We looked for the biaxial strain in the (001) plane at which the strain normal to the plane of ZnCd2S3 (I-4m2) comes to 1.9 %, give or take 0.4 %. All runs were done with PBE in VASP. Keep in mind that results exist only at -3, -1.5, +1.5 and +3 %.

A first calculation at +1.5 % comes out at −2.0 %. The value so far is too low. Since a crystal that is stretched in a plane usually gets thinner across it, the next setting to try is −3 %, which gives 3.8 %. A straight line through the last two runs reaches the target at about −1.5 %. The nearest available setting is −1.5 %, which gives 1.9 %. That result is within the tolerance, which ends the search.